## Matching a wanted bulk modulus within crystals of space group P3m1

Among 9 crystals of space group P3m1, find one with a bulk modulus of 164.32 GPa (tolerance 6.00 GPa). Calculations: MACE-MPA-0 in MACE 0.3.16, one candidate per run. Here are the candidates with their volume per atom, taken from earlier calculations:

| candidate | volume per atom (Å³) |
|---|---|
| Zn2CdCuO4 | 13.28 |
| PdPtSi | 15.41 |
| Zn2TeSe | 26.71 |
| WMoSi2C4 | 11.56 |
| NbMo7N8 | 10.11 |
| Al3NiIrRu | 13.19 |
| Mg4SiGeO8 | 11.12 |
| Zn2HgS3 | 22.33 |
| HfTiRuN3 | 10.43 |

For crystals of space group P3m1, previous calculations show volume per atom and bulk modulus mostly moving in opposite directions: a larger volume per atom, a lower bulk modulus. The choice follows from that.

First candidate Zn2TeSe, result 48.66 GPa. As the value fell short of the target, Zn2HgS3, whose volume per atom is smaller at 22.33 Å³, was calculated next and gave 59.98 GPa. Fell short. Next, PdPtSi, whose volume per atom is smaller at 15.41 Å³, gives 162.12 GPa. It matches 164.32 GPa, which ends the search after three runs.